From a set of 11 selenium-doped crystals, a crystal with a change in volume per atom of 0.514 %, within 0.090 %, is to be found by successive r2SCAN+D3(BJ) calculations with VASP.

Values of the distance to the site's neighbours from earlier calculations are given below for all candidates.

| candidate | crystal structure | defect | mean distance to neighbours (Å) |
|---|---|---|---|
| Zr2TiVS8 | P-3m1 | Se-doped, cell of 36 atoms | 2.574 |
| Mo4Te3S5 | P3m1 | Se-doped, cell of 48 atoms | 2.548 |
| BiSBr | Pnma | Se-doped, cell of 24 atoms | 2.929 |
| SbI3 | R-3 | Se-doped, cell of 32 atoms | 2.610 |
| TiTe2 | CdI2 type | Se-doped, cell of 27 atoms | 2.547 |
| HfS2 | CdI2 type | Se-doped, cell of 27 atoms | 2.658 |
| Ga2AsN | P-4m2 | Se-doped, cell of 32 atoms | 2.573 |
| ZrMoS4 | P-6m2 | Se-doped, cell of 24 atoms | 2.567 |
| GeS2 | P4_2/nmc | Se-doped, cell of 24 atoms | 2.353 |
| WMoTeS3 | P3m1 | Se-doped, cell of 24 atoms | 2.540 |
| Cd3HgTe4 | R3m | Se-doped, cell of 32 atoms | 2.689 |

In previous results for selenium-doped crystals, the distance to the site's neighbours and the change in volume per atom tend to move in opposite directions, so a larger distance to the site's neighbours is taken to indicate a smaller change in volume per atom when candidates are selected.

For Se-doped ZrMoS4, chosen as the starting candidate, the change in volume per atom is found to be 0.954 %. Since this result is too high, a crystal with a larger distance to the site's neighbours is selected next: Se-doped SbI3, with 2.610 Å, which gives -1.860 %. A linear estimate from the last two results puts the target near a distance to the site's neighbours of 2.574 Å. The nearest remaining candidate, Se-doped Zr2TiVS8, with 2.574 Å, yields 0.558 %. This crystal is therefore the one sought, and the search was ended after three runs.